Out of 12 crystals that contain boron, one with a band gap of 1.5 eV is wanted, within 0.2 eV. The band gap of each candidate is calculated separately, with HSE06@PBE in GPAW. The crystal structures had been relaxed with PBE before these calculations were run. For each candidate, the mean atomic mass is already known and is given in the following table.

```
candidate     structure  mean atomic mass (u)
LaGa3B4O12          R32                  29.2
BPC2             P222_1                  16.5
B3SbP2             P3m1                  36.0
Al2BN3           Cmc2_1                  17.8
Mg3B2S6            Pnnm                  26.1
B4SbP3            P-43m                  32.2
InBSbP              R3m                  69.6
Al5BN6             P31m                  19.1
AlB5N6             P31m                  13.8
Al5BN6             P3m1                  19.1
GaIn2BP4          P-4m2                  54.3
SrCaLi8B4O12       P2/m                  16.1
```

In earlier results for crystals that contain boron, the mean atomic mass and the band gap mostly move in opposite directions, so that a higher mean atomic mass tends to mean a smaller band gap. The candidates are picked with this in mind.

The first candidate is Al2BN3, and its band gap comes out at 6.0 eV. The result is above the target. We therefore move to a crystal with a higher mean atomic mass, namely GaIn2BP4 (54.3 u), which gives 1.1 eV. That is too low. A candidate with a lower mean atomic mass is needed, so B3SbP2 (36.0 u) comes next and gives 0.9 eV. Contrary to the rule of thumb, B3SbP2 moved the result further from the target. This shows that the mean atomic mass is not all that matters. We continue. Since the value is too low, the next choice is B4SbP3, with a lower mean atomic mass of 32.2 u. The result is 1.6 eV. That value is close enough to 1.5 eV, so this crystal is the one sought, found after four runs.